# Locating the biaxial strain in the (100) plane at which TaCo2Rh (P4/mmm) attains a given mean nearest-neighbour distance

At which biaxial strain in the (100) plane does the mean nearest-neighbour distance of TaCo2Rh (P4/mmm) come to 2.6049 Å, within 0.0002 Å? This was determined from PBEsol calculations performed in GPAW 26.7.0. Runs are available at -0.75, 0, +0.75 and +1.5 % and at no other settings.

The first run was performed at 0 % and gave 2.6042 Å. It is known that stretching a crystal usually moves its atoms apart. With the current value too low, the search moved to +1.5 %, where the result was 2.6050 Å. The search therefore converged at +1.5 %, with 2.6050 Å, after two runs.